The pressure is sought at which Hg2BiCl (R3m) has a density of 7.437 g/cm³, to within 0.030 g/cm³. The density is calculated with PET-OMat-S using UPET. Runs can be performed at 0, 0.5, 1 and 1.5 GPa, and at no other setting.

Run 1 is made at 0 GPa and gives 6.909 g/cm³.

It is known that pressure raises the density. As the value was too low, the search moved to 1 GPa, and the result was 7.267 g/cm³.

The linear estimate from the last two runs is about 1.47 GPa. The run is made at 1.5 GPa, the nearest available setting, and gives 7.456 g/cm³.

The result agrees with the target of 7.437 g/cm³ within the tolerance, so no further runs were made.